Solution: choosing the strain along [11-20] under uniaxial stress that gives Al4Se3S (P3m1) its wanted minimum direct gap

The task is to find the strain along [11-20] under uniaxial stress at which Al4Se3S (P3m1) has a minimum direct gap of 2.19 eV, within 0.01 eV. The runs use PBE+D3(BJ) in VASP. At settings other than -1, -0.5, 0, +0.5 and +1 %, no runs are possible.

At 0 %, the first run gives 2.23 eV. That is too high, and one run alone does not show which way to go, so a second run is made at -1 %. It gives 2.32 eV.

Drawing a straight line through the last two results puts the target at about +0.44 %, so +0.5 % is run next and gives 2.19 eV. This is within the tolerance, so the search ends here.